The question here is at which biaxial strain in the (0001) plane the density of GeTe (R3m) reaches 5.97 g/cm³, within 0.01 g/cm³. Calculations with r2SCAN in VASP answer it. Since the calculations can only be done at -0.75, 0, +0.75 and +1.5 %, the question really comes down to which of these settings gets closest.

The first run, at −0.75 %, gives 6.00 g/cm³.

The current result is too high, and stretching a crystal usually lowers its density. Putting those two together, the next setting to try was 0 %. It gave 5.97 g/cm³.

Since this is within the tolerance, the search is finished, with two runs in total.